Which of these 13 crystals that contain aluminium comes to a volume per atom of 21.6 Å³, within 0.4 Å³? Each is calculated in turn with PBE using VASP.

The candidates and their known mean atomic masses are as follows.

```
candidate	structure	mean atomic mass (u)
GaAl3As4	I-42m	56
Na4AlO	P-1	22
Al3Ag5	P6/mmm	78
AlAs5	F-43m	67
TiAl5	P2/m	30
Al4Cu	P-6m2	34
GaAl3As4	Pm	56
Al5BAs6	P31m	50
RbAl2O3	P6/mmm	31
Ta2Al3	P6/mmm	89
AlAs4	P4/mmm	65
Al2InAs3	Imm2	66
Al2Te	I4/mmm	61
```

The choice of candidate follows a pattern seen earlier for crystals that contain aluminium. Where the mean atomic mass is higher, the volume per atom is mostly larger as well. First comes TiAl5, whose volume per atom is 16.4 Å³. The result is below the target. We turn to GaAl3As4 (I-42m), whose mean atomic mass is higher at 56 u, and obtain 23.6 Å³. The last two results, joined by a straight line, reach the target at a mean atomic mass of about 49 u. Next comes Al5BAs6, the closest left at 50 u, which gives 21.7 Å³. That settles the search: this crystal is the one wanted.